### Matching a wanted shear modulus within crystals that contain nitrogen

Which of 14 crystals that contain nitrogen has a shear modulus of 165.5 GPa, within 5.0 GPa? To find out, I calculated the shear modulus with PET-OMAD-S in UPET 0.3.1 for one candidate after another.

The table below lists the formation energy of each candidate, taken from earlier calculations.

```
candidate   structure  formation energy (eV/atom)
Zr2Nb3C2N3         Cm                       -1.21
Sc2AlIn3N6       C2/m                       -0.76
Pt2BrN          P-4m2                        0.44
ZnAl2SnN4          Pm                       -0.72
Sc3B2N5          C2/m                       -0.86
YAlIn2N4           Pm                       -0.72
YGaN2           P-4m2                       -0.93
Al2In4PN5          Cm                       -0.32
Hf2TiCN2         P3m1                       -1.66
ZrTi2N3          P2/m                       -1.91
AlGaPN             Cm                       -0.56
Al3Ga3InN7         Cm                       -0.87
ZrHf2Si3N8         P1                       -1.27
ZrHfCN         P4/mmm                       -1.52
```

Earlier results show that, among crystals that contain nitrogen, a higher formation energy mostly goes with a lower shear modulus. This guided which candidate I tried next.

1. For the first candidate, Zr2Nb3C2N3, I obtained 142.1 GPa.
2. That is too low, so I moved to a crystal with a lower formation energy: ZrHfCN, at -1.52 eV/atom. It gave 160.9 GPa.

With this result within the tolerance, the search is over after two runs, and this is the crystal I was after.